### A wanted ionisation energy among films with (100) faces: search notes

I look among 11 films with (100) faces for one with an ionisation energy of 4.50 eV, to within 0.09 eV. Each candidate is calculated in turn with BLYP in SIESTA. I did not relax the structures with the method used for these numbers. They were relaxed with PBE first. I collect the band gap of each candidate from earlier calculations in the table below.

```
candidate,crystal structure,film,band gap (eV)
Ga5Sb2As2P(100),Imm2,8.3 Å,0.972
ScSnSe2I(100),I-4m2,6.8 Å,0.614
AlGa2InO6(100),–,"12 Å, In at the surface",2.316
Al2O3(100),C2/m,17.4 Å,4.445
Ga2InAsP2(100),Imm2,8.1 Å,1.338
ScAlGa2O6(100),–,"12 Å, Sc at the surface",3.364
TiSiO4(100),Cmmm,9.4 Å,0.618
AlGaO3(100),–,"12 Å, Al at the surface",2.997
Si5Ge(100),I-4m2,"7.8 Å, H-capped",1.414
Sc2GeTe3Se(100),Imm2,8.7 Å,0.521
Ga3SbAs2(100),I-4m2,6.3 Å,0.257
```

Among films with (100) faces, a larger band gap has mostly gone with a higher ionisation energy in earlier results, so I let the band gap guide my choice. For ScAlGa2O6(100), the first candidate, the ionisation energy is 6.27 eV. Too high. I switch to a smaller band gap, choosing Si5Ge(100) at 1.414 eV: 4.50 eV. It matches 4.50 eV within the tolerance, so this is the crystal I wanted.